Locating a required change in volume per atom among chlorine-doped crystals that contain selenium

The question is which of 15 chlorine-doped crystals that contain selenium has a change in volume per atom of −0.33 %, within 0.05 %. The change in volume per atom is calculated for one candidate at a time with PBE+D3(BJ) in VASP 6.6.1. The table below lists the distance to the site's neighbours of each candidate, as obtained in earlier calculations.

| candidate | crystal structure | defect | mean distance to neighbours (Å) |
|---|---|---|---|
| ZrHfSeS3 | Pm | Cl-doped, cell of 24 atoms | 2.6891 |
| Hf2Te2SeS | P3m1 | Cl-doped, cell of 24 atoms | 2.7045 |
| BiSb3Te3Se3 | R3m | Cl-doped, cell of 30 atoms | 3.0879 |
| ZrHf3Se8 | P-3m1 | Cl-doped, cell of 36 atoms | 2.6894 |
| Hf2TeSe2S | P3m1 | Cl-doped, +1.2% biaxial strain in the (0001) plane, cell of 24 atoms | 2.6959 |
| MoTeSe | P-6m2 | Cl-doped, cell of 24 atoms | 2.5026 |
| Al8Se7S | P3m1 | Cl-doped, cell of 64 atoms | 2.5904 |
| Ta2W2TeSe7 | Cm | Cl-doped, cell of 24 atoms | 2.5240 |
| TaPtSeS3 | P3m1 | Cl-doped, cell of 24 atoms | 2.5216 |
| InBi3Se3S3 | Cm | Cl-doped, cell of 30 atoms | 3.1431 |
| LaCuBi2Se5 | P3m1 | Cl-doped, cell of 36 atoms | 2.8727 |
| BiSbTe2Se | R3m | Cl-doped, cell of 30 atoms | 2.9769 |
| Bi2TeSe | P3m1 | Cl-doped, cell of 36 atoms | 3.0024 |
| Al4SeS3 | P3m1 | Cl-doped, cell of 32 atoms | 2.4947 |
| TaSe2 | P6_3/mmc | Cl-doped, cell of 24 atoms | 2.5931 |

Among chlorine-doped crystals that contain selenium, earlier results indicate that a larger distance to the site's neighbours mostly goes with a larger change in volume per atom. The search uses this as a guide.

The first crystal taken up is Cl-doped Al4SeS3, and its change in volume per atom is found to be −1.16 %.

As the value is too low, a candidate with a larger distance to the site's neighbours is selected, namely Cl-doped LaCuBi2Se5, with 2.8727 Å. Its result is 0.60 %.

Joining the last two results by a straight line places the target near a distance to the site's neighbours of 2.6730 Å. Among the candidates left, Cl-doped ZrHfSeS3 (2.6891 Å) is the closest, and its calculation yields −0.01 %.

A straight line through the last two results puts the target at a distance to the site's neighbours of about 2.5928 Å. Of the remaining candidates, Cl-doped TaSe2 comes closest (2.5931 Å), and it gives −0.36 %.

The result matches the target of −0.33 % within the tolerance, so this crystal is the one sought, found after four runs.